I searched for the pressure at which the lattice parameter b of ZrSi2GeO8 (C2/m) is 5.786 Å, give or take 0.002 Å, using PBEsol in GPAW 26.7.0. The setup allows runs at 0, 2, 4, 6 and 8 GPa, but not at any other setting.

At 4 GPa, the first result was 5.791 Å. With the current value too high, and given that pressure usually shortens the lattice parameters, the sensible next step was 6 GPa. It produced 5.782 Å. Neither of the adjacent settings 4 GPa and 6 GPa gets within the tolerance, although 5.786 Å lies between what they give. The best of them is 6 GPa, with 5.782 Å. By linear interpolation the target would be reached at about 5.1 GPa, which is not one of the available settings.